## Finding the biaxial strain in its plane that gives MoO3 (single layer) a desired film height

This section seeks the biaxial strain in its plane at which MoO3 (single layer) attains a film height of 6.267 Å, to within 0.010 Å, using PET-OMat-S as implemented in UPET 0.3.1. Calculations are available only at -2, -1, 0, +1 and +2 %, so the answer can be given only in terms of these settings.

Starting at 0 %, the first run returns 6.308 Å. The value lies above the target, but one run alone cannot show which way to go, and a second run at +2 % therefore follows. It gives 6.174 Å. A straight line through the last two runs reaches the target at about +0.6 %. The nearest available setting is +1 %, which gives 6.238 Å. At this point the search stops without success. The results for 0 % and +1 % enclose the target of 6.267 Å, yet these neighbouring settings both miss the tolerance. Of the two, +1 % comes closest with 6.238 Å, and a linear estimate between them puts the target at approximately +0.6 %.